This search went through 12 crystals of space group R3m to find one with a volume per atom of 11.914 Å³, within 0.600 Å³, with the volume per atom obtained for each candidate in turn from LDA calculations in SIESTA.

The following table lists the mean atomic mass, already known for each candidate.

```
candidate	mean atomic mass (u)
AlInP2	51
GeSnTeS	88
SrCu3AuSb2	103
ZrNbC	65
Ga4InSb3As2	91
In2AsN	80
GaSb3Te5S	111
Ga5SbAs4	77
GaIn4N5	60
ScSbTe2S	91
In2TeSe	109
Y2ScGaN4	44
```

Among crystals of space group R3m, earlier results indicated that the volume per atom was mostly larger where the mean atomic mass was higher. The search was guided by this.

We started with SrCu3AuSb2, which gave 19.010 Å³. Because the last result was too high, In2AsN, with a lower mean atomic mass of 80 u, was calculated next and gave 21.085 Å³. In2AsN did not follow the rule of thumb, and its result ended further from the target. The mean atomic mass therefore did not fully decide the outcome, and we carried on. Since the value was too high, the next candidate had a lower mean atomic mass. This was Y2ScGaN4, with a mean atomic mass of 44 u, and it gave 12.044 Å³. With this result close enough to 11.914 Å³, the search among the crystals was complete.